For Mo5B6 (Cmmm), which biaxial strain in the (001) plane brings the strain normal to the plane to 2.799 %, within 0.300 %? Each trial is a MACE-MPA-0 calculation in MACE. The available settings are -3, -1.5, +1.5 and +3 %. There are no runs at any other setting.

We start at -1.5 %. That gives 1.391 %. Current value: too low. The physics says that a crystal that is stretched in a plane usually gets thinner across it, so the next setting is -3 %, and it yields 3.004 %. That is close enough to 2.799 %, within the tolerance, so the search ends after two runs.